Lattice parameter a of Ga2InSe2S (single layer) as a function of share of Ga replaced by Al

Using VASP with r2SCAN, we search for the share of Ga replaced by Al that brings the lattice parameter a of Ga2InSe2S (single layer) to 3.7872 Å within 0.0002 Å. Calculations are available only at 0, 25, 50, 75 and 100 %.

At 0 %, the result is 3.7974 Å. The first run, at an extreme setting, gave a value too high, so only settings on one side remain. 50 % is next and gives 3.7898 Å. From a straight line through the last two points, the target lies near 67 %. The run at 75 %, closest to it, yields 3.7877 Å. Moving further in the same direction, to 100 %, yields 3.7865 Å. Between the adjacent settings 75 % and 100 %, the result crosses the target of 3.7872 Å without either falling within tolerance. 75 % is closest, with 3.7877 Å. Linear interpolation gives about 85 %.